Find the share of Br replaced by Cl at which Mg2AsBr (R-3m) has a lattice parameter a of 4.020 Å, within 0.002 Å. The runs use PBE in VASP. The available settings are limited to 0, 25, 50, 75 and 100 %.

The first run, at 50 %, gives 4.027 Å. This is too high, and one run cannot show which way to go, so a second run is made at 75 %. It gives 4.019 Å. This lies within the tolerance, so the search ends after two runs. Exactly 4.020 Å would lie at about 71.9 %, by interpolation between the runs.